## The in-plane stress of AuPdSn6Bi2 (P2) as a function of biaxial strain in the (100) plane

Calculations with PET-MAD-S 1.6 in UPET 0.3.1 are used to find the biaxial strain in the (100) plane at which the in-plane stress of AuPdSn6Bi2 (P2) comes to -0.54 GPa, to within 0.10 GPa. Calculations are available only at -2.4, -1.2, +1.2 and +2.4 %.

Initially, a run is made at +1.2 %. It returns 0.73 GPa.

The value obtained so far is too high. Since more stretching needs more tensile stress, the next setting is -2.4 %, which gives -1.21 GPa.

The last two results, joined by a straight line, point to about -1.2 %. The nearest available setting is used, at -1.2 %, and gives -0.58 GPa.

With this result inside the tolerance, the search is complete after three runs.

All runs are listed in the following table in the order of their execution.

```
strain (%)  in-plane stress (GPa)
1.2                          0.73
-2.4                        -1.21
-1.2                        -0.58
```